Searching crystals that contain sulfur for a target maximum zone-centre phonon frequency without LO shift

Using SIESTA with optB88-vdW, we go through 11 crystals that contain sulfur, one at a time, to find a maximum zone-centre phonon frequency without LO shift of 394.8 cm⁻¹ within 7.0 cm⁻¹. Earlier calculations give the volume per atom of each candidate, listed below.

| candidate | volume per atom (Å³) |
|---|---|
| MoTeS (R3m) | 21.930 |
| MoSeS (P3m1) | 19.712 |
| ZrSeS (C2/m) | 24.489 |
| HgPbS2 (P3m1) | 31.528 |
| PtS (P4_2/mmc) | 19.197 |
| Ge3SnS4 (Pm) | 23.122 |
| MgS (wurtzite) | 23.370 |
| FeS (P4/nmm) | 16.084 |
| Cu3SbS4 (I-42m) | 20.553 |
| Li5AgSO2 (P4/mmm) | 13.616 |
| ZrS2 (CdI2 type) | 22.591 |

Among crystals that contain sulfur, a larger volume per atom has mostly gone with a lower maximum zone-centre phonon frequency without LO shift in earlier results, which helps us decide what to try.

1. First up is HgPbS2. Its maximum zone-centre phonon frequency without LO shift is 267.6 cm⁻¹.
2. That is too low, so the next candidate should have a smaller volume per atom: ZrSeS, with 24.489 Å³. It gives 306.4 cm⁻¹.
3. We need to go up, so we try a smaller volume per atom: MoSeS at 19.712 Å³, which gives 366.1 cm⁻¹.
4. A straight line through the last two results puts the target at a volume per atom of about 17.416 Å³. Of the crystals left, FeS comes nearest, at 16.084 Å³, and gives 395.0 cm⁻¹.

That lies close enough to 394.8 cm⁻¹, so this is the crystal the search was meant to find.